Setting the strain normal to the plane of FeCoNiPd (Pmmm) by adjusting the biaxial strain in the (100) plane

At what biaxial strain in the (100) plane does FeCoNiPd (Pmmm) reach a strain normal to the plane of 1.8 %, to within 0.4 %? Calculations with PBEsol in VASP answer this. The runs are restricted to -3, -1.5, +1.5 and +3 %. No other settings can be used.

The search begins with a run at -3 %, giving 3.6 %. The value so far is too high. Since a crystal that is stretched in a plane usually gets thinner across it, the next run moves to +1.5 %, which gives -1.9 %. The linear estimate based on the last two results is about -1.5 %, so the next run is at -1.5 %, the nearest available setting. It gives 1.8 %. The result lies within the tolerance, which ends the search after three runs.